We look for the pressure that brings the elastic constant C12 of TiPtGe (half-Heusler) to 191.2 GPa, within 3.0 GPa, using PBEsol calculations in VASP 6.6.1. Each candidate setting must come from this list: 0, 3, 6 and 12 GPa.

Starting at 0 GPa, we get 139.8 GPa. The search starts at an extreme setting, and the value there is too low. That leaves only one direction to go. Setting 6 GPa comes next and yields 166.3 GPa. A linear estimate places the target around 11.6 GPa. We take the nearest setting, 12 GPa, and obtain 191.7 GPa. This result lies close enough to the target of 191.2 GPa, and the search ends after three runs.

The table below lists every run described above, in the order we carried them out.

\begin{tabular}{lr}
\hline
pressure (GPa) & C12 (GPa) \\
\hline
0 & 139.8 \\
6 & 166.3 \\
12 & 191.7 \\
\hline
\end{tabular}